Fe2CoGe (F-43m): biaxial strain in the (110) plane required for a target strain normal to the plane

The biaxial strain in the (110) plane is sought at which Fe2CoGe (F-43m) has a strain normal to the plane of 0.724 %, within 0.100 %, using calculations with r2SCAN in GPAW. No settings other than -2, -1, +1 and +2 % were accessible to the calculations.

The initial run at +1 % yields -0.630 %. It is known that a crystal that is stretched in a plane usually gets thinner across it. As the current value is too low, the next run uses -1 % and gives 0.672 %. The search thus ends after two runs, the target of 0.724 % being met within the tolerance.